SCAN calculations in VASP 6.6.1 are used to identify, among 12 crystals of space group P3m1, a crystal whose minimum direct gap equals 2.967 eV within 0.100 eV. One candidate is calculated at a time. Prior to these calculations, all structures were relaxed with PBE. The candidates are listed below together with their known mean atomic masses.

\begin{tabular}{lr}
\hline
candidate & mean atomic mass (u) \\
\hline
SiC2 & 17.37 \\
ZnPbS2 & 84.17 \\
Al2InSb3 & 89.01 \\
YAl3N4 & 28.23 \\
ScAlN2 & 24.99 \\
CuAuCl2 & 82.85 \\
Ti2Si3C5 & 24.00 \\
Zn2SeS & 60.45 \\
AlGaInAs3 & 72.72 \\
MgCdSe2 & 73.66 \\
AlGaInN3 & 42.26 \\
Zn3SnO4 & 47.36 \\
\hline
\end{tabular}

For crystals of space group P3m1, it is known from earlier results that the minimum direct gap is mostly smaller where the mean atomic mass is higher. This relation is applied when candidates are chosen.

ZnPbS2 is calculated first and gives 1.813 eV.

A lower mean atomic mass is sought next because the value is too low, and Zn2SeS, with a mean atomic mass of 60.45 u, gives 1.861 eV.

As the result is too low, AlGaInN3 is calculated next, its mean atomic mass of 42.26 u being lower. It yields 1.087 eV.

For AlGaInN3, the deviation from the target increases rather than decreases, which shows that the mean atomic mass is not all that matters. The search proceeds. A lower mean atomic mass is sought next because the value is too low, and SiC2, with a mean atomic mass of 17.37 u, gives 3.048 eV.

With this value, the target of 2.967 eV is reached, and this crystal was taken as the answer after four runs.